The question is at which biaxial strain in the (001) plane the density of YbSe (rock salt) reaches 8.05 g/cm³, within 0.02 g/cm³. It is answered by TPSS calculations in VASP 6.6.1. The runs are restricted to 0, +1, +2 and +3 %.

First, 0 % is tried. This gives 8.19 g/cm³. It is known that stretching a crystal usually lowers its density. With the current value too high, the search was therefore moved to +2 %, which gave 7.90 g/cm³. From a straight line through the last two results, the target is expected near +1.0 %. The run is made at +1 % and gives 8.04 g/cm³. The result lies close enough to the target, and no further runs are needed. In total, three runs were made.